At what biaxial strain in the (001) plane does the density of HfTiPb2O6 (P4mm) reach 9.548 g/cm³, to within 0.020 g/cm³? This question is addressed here by calculations with LDA in VASP. The set of settings at which calculations were possible is limited to -1.5, 0, +1.5 and +3 %.

At 0 %, the initial run yields 9.466 g/cm³. The search has so far produced a value that is too low. As stretching a crystal usually lowers its density, the next run is made at -1.5 %, which returns 9.562 g/cm³. With this result inside the tolerance, the search is complete after two runs.